This search looks for the biaxial strain in its plane that gives ZrHfNbSe6 (single layer) a mean nearest-neighbour distance of 2.619 Å, within 0.001 Å. Each run is a calculation with PET-OMAD-S in UPET. Runs were possible at a fixed set of values, namely -0.75, 0, +0.75 and +1.5 %.

At -0.75 %, the first calculation yields 2.612 Å. A known effect guides the next step: stretching a crystal usually moves its atoms apart. The value so far is too low. So the search moves to +0.75 %. That run gives 2.619 Å. It lies within the tolerance of the target. No further run is needed.